Among 11 crystals of space group P4/mmm, a crystal with a formation energy of −2.0750 eV/atom is sought, with a tolerance of 0.1000 eV/atom. Each candidate is calculated in turn, using PBEsol in the unnamed plane-wave code. The table below lists the mean nearest-neighbour distance for each candidate. The values come from earlier calculations.

```
candidate    mean nearest-neighbour distance (Å)
RuWO5                                       1.84
PrBi2ClO4                                   2.40
Zn2CuPd                                     2.55
Ba4Zr3HfO12                                 2.26
NbV3                                        2.64
LaLuAl2O6                                   2.01
BaSc2HfO6                                   2.13
Fe6CuPt                                     2.51
In2Ru                                       2.72
TiTaAl6                                     2.70
CrHgPb2S4                                   2.47
```

Earlier results for crystals of space group P4/mmm show that those with a larger mean nearest-neighbour distance mostly have a higher formation energy. This guides the choice of candidates.

The search starts with Zn2CuPd, which gives −0.3182 eV/atom. Since the result lies above the target, a crystal with a smaller mean nearest-neighbour distance is taken next: BaSc2HfO6, at 2.13 Å, which gives −2.9542 eV/atom. A straight line through the last two results puts the target at a mean nearest-neighbour distance of about 2.27 Å. Of the crystals left, Ba4Zr3HfO12 comes nearest (2.26 Å) and gives −3.3920 eV/atom. With Ba4Zr3HfO12, the search moved away from the target despite the rule of thumb. The mean nearest-neighbour distance is only part of the picture. Being below the target, this calls for a candidate with a larger mean nearest-neighbour distance. CrHgPb2S4, at 2.47 Å, gives −0.2802 eV/atom. Line through the last two results: mean nearest-neighbour distance ≈ 2.35 Å. Nearest candidate left is PrBi2ClO4 at 2.40 Å. It gives −2.0296 eV/atom. This value is within the tolerance. The search thus ends after five runs with this crystal.